Selecting from crystals of space group I-4m2 by maximum zone-centre phonon frequency without LO shift

The question is which of 14 crystals of space group I-4m2 has a maximum zone-centre phonon frequency without LO shift of 255.07 cm⁻¹ within 20.00 cm⁻¹. To answer it, we calculate the maximum zone-centre phonon frequency without LO shift with PBEsol in the unnamed code, taking the candidates one by one. As a guide, the following table gives the known mean atomic mass of each candidate.

```json
[
  {"candidate": "HfTi2TaN4", "mean atomic mass (u)": 63.9},
  {"candidate": "CuAg2Sn", "mean atomic mass (u)": 99.5},
  {"candidate": "Al3Ga2P5", "mean atomic mass (u)": 37.5},
  {"candidate": "MgZn4O5", "mean atomic mass (u)": 36.6},
  {"candidate": "MgHg4Te5", "mean atomic mass (u)": 146.5},
  {"candidate": "TiSiN", "mean atomic mass (u)": 30.0},
  {"candidate": "AlGa4Sb5", "mean atomic mass (u)": 91.5},
  {"candidate": "Be4CdTe5", "mean atomic mass (u)": 78.6},
  {"candidate": "GaIn2N3", "mean atomic mass (u)": 56.9},
  {"candidate": "TiTaNb2C4", "mean atomic mass (u)": 57.8},
  {"candidate": "CaCoNiSn2", "mean atomic mass (u)": 79.0},
  {"candidate": "GaIn2Sb3", "mean atomic mass (u)": 110.8},
  {"candidate": "Al2In3Sb5", "mean atomic mass (u)": 100.7},
  {"candidate": "LiIn2BiSe2", "mean atomic mass (u)": 100.6}
]
```

Within crystals of space group I-4m2, earlier results show that a lower maximum zone-centre phonon frequency without LO shift is mostly found together with a higher mean atomic mass, and we let this guide the choice.

The first candidate is Be4CdTe5, and the calculation gives a maximum zone-centre phonon frequency without LO shift of 515.76 cm⁻¹.

Since the result is too high, MgHg4Te5 comes next. Its mean atomic mass of 146.5 u is higher. The calculation gives 256.89 cm⁻¹.

That falls within the tolerance, so the search ends here with this crystal after two runs.